At which biaxial strain in the (001) plane does the minimum direct gap of HfIn2GeO7 (Cm) reach 2.35 eV, within 0.02 eV? PBE calculations in SIESTA 5.4.2 answer this. Runs can be done only at -3, -1.5, 0, +1.5 and +3 %.

Starting point: 0 %, giving 2.21 eV.

The value is too low, and with only one run the direction is open, so a second run is made at -3 %. Result: 2.34 eV.

That meets the target 2.35 eV within the tolerance. Search complete after two runs.